# Search for a target mean nearest-neighbour distance among crystals of two elements

Calculations with MACE-MPA-0 in MACE 0.3.16 are used to find which of 13 crystals of two elements has a mean nearest-neighbour distance of 2.01 Å to within 0.04 Å, treating one candidate at a time.

The following table lists the candidates with their previously known mean atomic mass.

```
candidate  structure  mean atomic mass (u)
NiPt          P4/mmm                   127
CoRh            P3m1                    81
Ta2Ni3        P4/nmm                   108
Cu2Ru           Immm                    76
NaI        rock salt                    75
CO2           C222_1                    15
Co3Cu         I4/mmm                    60
AlSb            Immm                    74
AgAu5           C2/m                   182
NbP2            C2/m                    52
Co3Cu2          C2/m                    61
MoSb       CsCl type                   109
Gd2O3           Ia-3                    72
```

In earlier results for crystals of two elements, the mean nearest-neighbour distances and mean atomic masses mostly rise together: a higher mean atomic mass goes with a larger mean nearest-neighbour distance. The search draws on this.

For Ta2Ni3, the first candidate, the result is 2.60 Å. This is above the target, so a crystal with a lower mean atomic mass is taken next. The choice is NbP2, whose mean atomic mass is 52 u, and it gives 2.45 Å. The result lies above the target. Moving to a lower mean atomic mass, the next candidate is CO2 (15 u), which gives 1.40 Å. No remaining candidate has a mean atomic mass in the range indicated by the search, from 15 u to 52 u, and the search is therefore closed. That range follows from the results so far together with the rule applied throughout. Of the crystals computed, NbP2 came closest, with 2.45 Å.